## Searching crystals that contain carbon for a chosen minimum direct gap

This page tracks a search among 9 crystals that contain carbon. The goal is a minimum direct gap of 6.13 eV, give or take 0.10 eV. Candidates are calculated one by one with PBEsol in Quantum ESPRESSO. Structure relaxation was done separately, with PBE. The mean atomic mass is already known for every candidate. It is listed below.

| candidate | structure | mean atomic mass (u) |
|---|---|---|
| NaC | I4_1/acd | 18 |
| SiC | zinc blende | 20 |
| CO2 | P3_121 | 15 |
| HfSiC2 | Pm | 58 |
| TiSiC2 | R3m | 25 |
| ZrSiC2 | R3m | 36 |
| SiC | R-3m | 20 |
| BaC2 | I4/mmm | 54 |
| Na4ZrCO6 | C2 | 24 |

Earlier results for crystals that contain carbon show a trend. Those with a higher mean atomic mass mostly have a smaller minimum direct gap. We use this to guide the choice.

1. We start with ZrSiC2. The result is 0.99 eV.
2. Since the value is too low, we look for a lower mean atomic mass. NaC has 18 u. It gives 3.41 eV.
3. The result is below the target. The next candidate should have a lower mean atomic mass. We take CO2, whose mean atomic mass is 15 u, and get 6.19 eV.

With 6.19 eV, CO2 is close enough to 6.13 eV. We stop here after three runs.